Formation energy of crystals of space group P4/mmm: search for a target value

Among 13 crystals of space group P4/mmm, one with a formation energy of -2.543 eV/atom, to within 0.100 eV/atom, is sought. Each candidate is calculated in turn with r2SCAN in VASP 6.6.1.

Earlier calculations give the mean nearest-neighbour distance for every candidate, as listed below.

```
candidate	mean nearest-neighbour distance (Å)
La2ZrPbO6	2.27
La2TiPbO6	2.16
La2AlRuO6	2.06
PdRu	2.69
Ba2TiTaO6	2.17
CoNi6Sn	2.49
BaSrNb2O6	2.19
FeNi3	2.47
Y3InP2N2	2.62
ZrHfTi2N4	2.19
GaCu2Ag	2.57
Al5Cu	2.69
SrAgO2	2.25
```

Earlier results for crystals of space group P4/mmm show that those with a larger mean nearest-neighbour distance mostly have a higher formation energy. This trend guided the choice of candidates.

First, CoNi6Sn is calculated: -0.043 eV/atom. Since the value is above the target, La2AlRuO6 is chosen for its smaller mean nearest-neighbour distance of 2.06 Å. Its result is -2.990 eV/atom. A linear estimate from the last two results gives a mean nearest-neighbour distance of about 2.13 Å. Of the remaining candidates, La2TiPbO6 (2.16 Å) is closest. It yields -2.609 eV/atom. The search ends with this crystal, which meets the target of -2.543 eV/atom after three runs.